We search for the strain along [1-100] under uniaxial stress that brings the volume per atom of TiSiC2 (P3m1) to 11.78 Å³ ± 0.01 Å³, using PBE in GPAW. The accessible settings are limited to -2.4, -1.6, -0.8 and 0 %.

The first run, at 0 %, gives 11.87 Å³. Because stretching a crystal usually gives it more volume, a value that is too high points to −0.8 % as the next setting. That run gives 11.83 Å³. The last two runs, joined by a straight line, point to about −1.80 %. At −1.6 %, the nearest setting available, the result is 11.78 Å³. That matches the target of 11.78 Å³ within the tolerance, and the search stops here.